The aim is to find, among 12 crystals that contain zinc, one with a band gap of 1.0 eV, give or take 0.1 eV. Candidates are calculated one by one with PBE in SIESTA. The structures used here had been relaxed beforehand with a different method, r2SCAN. The table below gives the known mean atomic mass of each candidate.

```
candidate,mean atomic mass (u)
ZnCd5O6 (Amm2),60.29
Zn4CdS5 (P3m1),53.42
CdZnS2 (P6_3mc),60.48
ScZn3InO6 (R3m),41.08
SrZn2Ge2 (I4/mmm),72.73
Zn2TeSe (Pm),84.33
Zn2Al5 (C2/m),37.95
ZnAlInO4 (Imma),38.74
Mg3Zn3SeS5 (P3m1),42.36
Mg5ZnO6 (Amm2),23.57
Mg2Zn3O5 (Cm),32.47
Zn3Sb2P4 (P-43m),62.62
```

Earlier results for crystals that contain zinc show that those with a higher mean atomic mass mostly have a smaller band gap, which helps guide the choice.

1. The search opens with Zn3Sb2P4, and the result is 0.0 eV.
2. The result is below the target. Moving to a lower mean atomic mass, we try Zn2Al5 (37.95 u), which gives 0.0 eV.
3. Too low, so the next pick has a lower mean atomic mass. That is Mg5ZnO6, at 23.57 u, and it comes out at 2.3 eV.
4. A straight line through the last two results puts the target at a mean atomic mass of about 31.70 u. Of the crystals left, Mg2Zn3O5 comes nearest, at 32.47 u, and gives 1.7 eV.

The results so far, together with the search rule, narrow the wanted mean atomic mass to between 32.47 u and 37.95 u. Unfortunately, no candidate left to try falls there, so the search ends here. The closest value we saw was 1.7 eV, for Mg2Zn3O5.